**Locating the biaxial strain in the (0001) plane at which Cu2BrCl (P3m1) reaches a set volume per atom**

The task is to find the biaxial strain in the (0001) plane that puts the volume per atom of Cu2BrCl (P3m1) at 22.4 Å³, with a tolerance of 0.1 Å³. We calculate with GFN1-xTB, using tblite. The available settings are -0.8, 0, +0.8 and +1.6 %. There are no runs at any other setting.

First run, at 0 %: 22.6 Å³. We know that stretching a crystal usually gives it more volume. With the current value too high, that points to −0.8 %, and the run there gives 22.4 Å³. This lies within the tolerance of the target, and the search is done.